This entry seeks, among 15 crystals that contain chromium, one with a maximum atomic spin moment of 2.67 μB, within 0.05 μB. The maximum atomic spin moment is calculated for one candidate at a time with r2SCAN in GPAW. From earlier calculations, the volume per atom of every candidate is already known:

| candidate | volume per atom (Å³) |
|---|---|
| NaCrSe2 (R-3m) | 20.719 |
| Ti2Cr2CuAgS8 (Imm2) | 18.407 |
| CrFeNiPt (Pmm2) | 12.940 |
| LaCrTeO6 (P-31c) | 13.351 |
| Nb2CrCN2 (P-3m1) | 10.389 |
| KCrS2 (R-3m) | 20.380 |
| CrWO6 (P4/mmm) | 12.718 |
| CrCuS2 (R3m) | 16.407 |
| HfCrN2 (P-3m1) | 10.645 |
| TaCrN2 (P3m1) | 11.807 |
| Cr2SbTe (P-6m2) | 22.217 |
| Ti2CrN3 (P-3m1) | 9.348 |
| CrTe (NiAs type) | 23.701 |
| Cr2HgS4 (spinel) | 19.566 |
| NbCrN2 (P3m1) | 11.830 |

Earlier results for crystals that contain chromium show that those with a larger volume per atom mostly have a larger maximum atomic spin moment. This guides the choice among the candidates. Starting with CrWO6 gives 1.02 μB. With the result too low, CrTe is chosen for its larger volume per atom of 23.701 Å³. It returns 3.60 μB. From a linear estimate the target lies near a volume per atom of 19.742 Å³. Among the candidates left, Cr2HgS4 at 19.566 Å³ is closest. It returns 2.84 μB. A straight line through the last two results puts the target at a volume per atom of about 18.641 Å³. Of the remaining candidates, Ti2Cr2CuAgS8 comes nearest (18.407 Å³) and gives 2.77 μB. On a straight line through the previous two results, the target falls at a volume per atom of about 16.751 Å³. Next is CrCuS2 (16.407 Å³), giving 2.82 μB. Against expectation, the result for CrCuS2 moves away from the target, so volume per atom is not the only influence. With the result too high, LaCrTeO6 is chosen for its smaller volume per atom of 13.351 Å³. It returns 2.70 μB. This crystal matches the target of 2.67 μB and is the one that was looked for. The search ends after six runs.